Calculations with MACE-MPA-0 in MACE were used to find the share of W replaced by Mn giving CoWP (Pnma) a lattice parameter c of 6.67 Å, within 0.01 Å. The set of settings was fixed in advance at 0, 25, 50, 75 and 100 %, so runs could be made at these values only.

The first run, at 75 %, gave 6.64 Å. The value was too low. With only one run, the direction was unknown, so a second run followed at 100 %, giving 6.59 Å. A straight line through the last two runs reached the target at about 60 %. The nearest setting available, 50 %, gave 6.67 Å. The result fell within the tolerance, and no further runs were needed.